Among 11 crystals of space group R3m that contain oxygen, we are looking for one with a band gap of 2.41 eV, within 0.10 eV. We compute the band gap for one crystal after another, using PBEsol in CP2K.

Each candidate's formation energy is already known from earlier calculations, and the table collects them:

| candidate | formation energy (eV/atom) |
|---|---|
| KPO3 | -2.0015 |
| BiFeO3 | -1.2181 |
| BaSrTi2O6 | -3.2434 |
| ZrTiPb2O6 | -2.4709 |
| BaSrZr2O6 | -3.3674 |
| CdAl2O4 | -2.4409 |
| MgAl3GaCdO8 | -2.4986 |
| SrZrHfPbO6 | -3.0229 |
| ZrSnPb2O6 | -1.9635 |
| Sc2Hf3C4O | -1.3457 |
| BaSrHf2O6 | -3.5248 |

For crystals of space group R3m that contain oxygen, earlier results suggest that a higher formation energy mostly goes with a smaller band gap. That tells us which candidate to try.

Starting with CdAl2O4, the band gap is 2.17 eV. This is below the target. The next crystal is MgAl3GaCdO8, whose formation energy of -2.4986 eV/atom is lower. It gives 2.93 eV. Too high. ZrTiPb2O6, whose formation energy is -2.4709 eV/atom, is higher in formation energy and gives 2.44 eV. That matches the target of 2.41 eV, and we can stop after three runs.